**Adjusting the biaxial strain in the (11-20) plane to set the volume per atom of AuSn (NiAs type)**

The task here is to find the biaxial strain in the (11-20) plane at which the volume per atom of AuSn (NiAs type) comes to 22.53 Å³, within 0.04 Å³. We answer it by calculation with PBEsol in CP2K. For this question the available settings are -4.5, -3, -1.5 and 0 %, and the answer must be drawn from among them.

Starting at 0 %, we find 23.30 Å³. It helps here to recall that stretching a crystal usually gives it more volume. The value obtained so far is too high, so the next run uses -3 %, on the side this indicates, and yields 22.72 Å³.

By a linear estimate from the two latest runs the target lies at about -4.0 %, so the next run is made at -4.5 %, the nearest setting available. It gives 22.52 Å³. The target of 22.53 Å³ is thus met within the tolerance, and the search ends.